The aim is to find the pressure that brings the mean nearest-neighbour distance of Cd4CuAs3 (P-6m2) to 2.7128 Å with a tolerance of 0.0007 Å. Calculations are carried out at the PBEsol level in GPAW. No settings other than 0, 0.5, 1, 1.5 and 2 GPa were included in the calculations.

Starting at 1 GPa, we obtain 2.7200 Å. The result to date is too high. It is established that pressure usually brings the atoms closer together, so the search continues with 1.5 GPa, for which a value of 2.7163 Å is obtained.

A linear estimate based on the last two runs places the target near 1.97 GPa. The closest setting available is 2 GPa, which yields 2.7129 Å. The result agrees with 2.7128 Å to within the tolerance, so the search ends here, after three runs in total.

The runs are tabulated below in the order in which they were made.

| pressure (GPa) | mean nearest-neighbour distance (Å) |
|---|---|
| 1 | 2.7200 |
| 1.5 | 2.7163 |
| 2 | 2.7129 |